The task is to find the biaxial strain in the (11-20) plane at which Ag5HgSbO6 (P-31c) has a mean nearest-neighbour distance of 2.1151 Å, within 0.0010 Å. I use MACE-MPA-0 calculations in MACE for it. The available runs cover -3.6, -2.4, -1.2 and 0 %, with nothing in between.

Starting at 0 %, I get a value of 2.1326 Å. The value so far is too high. Since stretching a crystal usually moves its atoms apart, I move to -1.2 %, which gives 2.1236 Å.

Going by a straight line through the last two points, the target lies at about -2.3 %. So I take -2.4 %, the nearest setting, which gives 2.1157 Å. That is within the tolerance, and the search stops here.